Target lattice parameter c of In (I4/mmm): scan over share of In replaced by Ga

We searched for the share of In replaced by Ga that brought the lattice parameter c of In (I4/mmm) to 4.500 Å, within 0.020 Å, using PBEsol calculations in the unnamed plane-wave code. Runs could be carried out only at 0, 37.5, 50, 87.5 and 100 %.

We started at 100 %, which gave 4.446 Å.

The opening run sat at one end of the range of settings, and its result was too low. That left settings on one side only, and the run at 87.5 % that followed gave 4.537 Å.

We found no available setting that gave 4.500 Å within the tolerance. The target fell between the results of the adjacent settings 87.5 % and 100 %, with 87.5 % the closer at 4.537 Å. A linear estimate put the crossing near 93 %.